For K4TaInCl12 (R-3m), we look for the biaxial strain in the (0001) plane that brings the minimum direct gap to 1.57 eV, to within 0.02 eV, using PBEsol calculations in VASP. The available settings are limited to -3, -1.5, 0, +1.5 and +3 %.

We start at 0 %, which gives 1.69 eV.

The value is too high so far. One run is not enough to tell which direction helps, so we try +1.5 % next, which gives 1.77 eV.

The result moved the wrong way, so −1.5 %, on the other side, comes next. It gives 1.58 eV.

That falls within tolerance, which finishes the search in three runs.

All of the runs above appear in the following table, in order of execution.

| strain (%) | minimum direct gap (eV) |
|---|---|
| 0 | 1.69 |
| 1.5 | 1.77 |
| −1.5 | 1.58 |